**Adjusting the pressure to reach a target minimum optical phonon frequency in H2C6S2I2O (P-1)**

Here it is shown how the pressure can be found at which the minimum optical phonon frequency of H2C6S2I2O (P-1) equals 51 cm⁻¹ to within 1 cm⁻¹. Each run is a calculation with rVV10 in the unnamed code. It should be kept in mind that runs are possible at 0, 1.5, 3 and 4.5 GPa and at no other settings.

To begin with, a calculation is made at 0 GPa. It gives 37 cm⁻¹. A value that is too low was found at the first setting, which lies at the edge of the available range. All remaining candidates are on one side of it. 1.5 GPa is therefore chosen, and the result is 43 cm⁻¹. By a linear estimate through the last two points, about 3.5 GPa would be needed. The run is therefore made at 3 GPa, the nearest available setting, and gives 48 cm⁻¹. A linear estimate from the last two runs puts the target at about 3.9 GPa. Since the nearest setting that can be used is 4.5 GPa, the next run is made there. It gives 51 cm⁻¹. The difference from the target, 51 cm⁻¹, is now within the tolerance, so the search can be ended.